**Band gap of Zn4SeS3 (Cm) as a function of share of Zn replaced by Cd**

For Zn4SeS3 (Cm), we look for the share of Zn replaced by Cd that brings the band gap to 0.745 eV, to within 0.030 eV, using optB88-vdW calculations in CP2K 2026.2. For this, the options are 0, 25, 50, 75 and 100 %, with nothing outside that list.

The first run, at 50 %, gives 0.886 eV. The value is too high so far. One run is not enough to tell which direction helps, so we try 100 % next, which gives 0.745 eV. This is close enough to 0.745 eV, and the search ends.